The search covers 14 crystals that contain antimony, of which one with a band gap of 3.06 eV, to within 0.05 eV, is required. Each candidate is calculated individually with PBE in GPAW 26.7.0. Prior to these calculations, all structures were relaxed with PBEsol. The mean atomic mass of each candidate, already known, is listed in the following table.

| candidate | mean atomic mass (u) |
|---|---|
| AgSbF4 (Cmmm) | 51 |
| GaIn3Sb4 (P-43m) | 113 |
| LaIn2SbO6 (P-3m1) | 59 |
| Al6Sb3As2P (Cm) | 59 |
| Al4Bi2SbP (I-42m) | 85 |
| Al3SbAsP (P3m1) | 51 |
| InBSbN (Pmm2) | 65 |
| In3SbAsP (Cm) | 95 |
| In2SbAs (P3m1) | 107 |
| Ga2In6SbAs7 (Amm2) | 92 |
| SrSb2O6 (P-31m) | 47 |
| AlGa2SbP2 (P3m1) | 58 |
| Cd2Sb2O7 (Fd-3m) | 53 |
| Al4SbAs2P (Pmm2) | 51 |

The choice is guided by a trend in earlier results for crystals that contain antimony: those with a higher mean atomic mass mostly show a smaller band gap. The first calculation, for InBSbN, gives a band gap of 0.00 eV. This result is too low, so a crystal with a lower mean atomic mass is taken next: SrSb2O6, with a mean atomic mass of 47 u. It gives 3.03 eV. Accordingly, this is the crystal that was looked for, and no further candidates need be examined.